This entry seeks the pressure at which NiSe (NiAs type) has a lattice parameter a of 3.631 Å. A deviation of 0.003 Å is accepted. The runs use PBEsol in VASP 6.6.1. The permitted settings are 0, 2.5, 5 and 7.5 GPa. Runs at other settings are not possible.

A first calculation at 0 GPa yields 3.652 Å.

The result up to now is too high. The relevant fact is that pressure usually shortens the lattice parameters. This points toward 2.5 GPa. At 2.5 GPa the value is 3.632 Å. The tolerance is met. The search is complete after two runs.